Which of the crystals with the spinel structure has the wanted band gap

The question is which of 12 crystals with the spinel structure has a band gap of 5.5 eV, within 0.2 eV. We calculate the band gap with mBJ in VASP, one candidate at a time. Just so it's clear, the relaxation of the structures was done earlier, with PBEsol. Here's the mean atomic mass of each candidate, known before we start.

| candidate | mean atomic mass (u) |
|---|---|
| ZnIn2O4 | 51.3 |
| In2CdO4 | 58.0 |
| In2CdS4 | 67.2 |
| Lu2HgS4 | 97.0 |
| Ge2SiN4 | 32.8 |
| Lu2MgS4 | 71.8 |
| MgAl2O4 | 20.3 |
| MgCr2Se4 | 63.5 |
| Mg2TiO4 | 22.9 |
| Cr2CdSe4 | 76.0 |
| Mg2SiS4 | 29.3 |
| Mg2SiO4 | 20.1 |

Among crystals with the spinel structure, a higher mean atomic mass has mostly gone with a smaller band gap in earlier results, so we can use the mean atomic mass as a guide.

We start with Lu2MgS4, and its band gap comes out at 3.2 eV.

Since that's too low, we look for a lower mean atomic mass. For ZnIn2O4 the mean atomic mass is 51.3 u, and the result is 3.4 eV.

Too low. We go to a lower mean atomic mass and take Mg2TiO4, whose mean atomic mass is 22.9 u. That gives 5.4 eV.

This result falls within the tolerance, which makes this crystal the one being looked for.